The target is a transverse speed of sound of 1.51 km/s, within 0.08 km/s. The candidates are 10 crystals of space group R-3m. They are calculated one after the other with SevenNet-l3i5 in SevenNet 0.13.0.

Each candidate's mean atomic mass is already available. The table shows it:

| candidate | mean atomic mass (u) |
|---|---|
| Mg2Ga3InO8 | 36 |
| Sn2SeO3 | 61 |
| Co2Cu3 | 62 |
| YAgF4 | 45 |
| LiInTe2 | 94 |
| InCu2N | 64 |
| CdSnAs2 | 95 |
| ZrGe5N8 | 40 |
| Hf2Sn3O10 | 58 |
| ZnCd4O5 | 60 |

Earlier work on crystals of space group R-3m links mean atomic mass to transverse speed of sound. A higher mean atomic mass mostly comes with a lower transverse speed of sound. The choice of candidates follows this. We start with YAgF4, which gives 1.98 km/s. The result is above the target, so we pick a crystal with a higher mean atomic mass. This is Hf2Sn3O10, with 58 u. It yields 2.55 km/s. The result for Hf2Sn3O10 moved away from the target, against the rule of thumb. So the mean atomic mass is not all that counts. The search continues. Since the result is too high, the next choice is LiInTe2, with a higher mean atomic mass of 94 u. The calculation gives 1.51 km/s. Its result meets the target of 1.51 km/s. This crystal is the answer.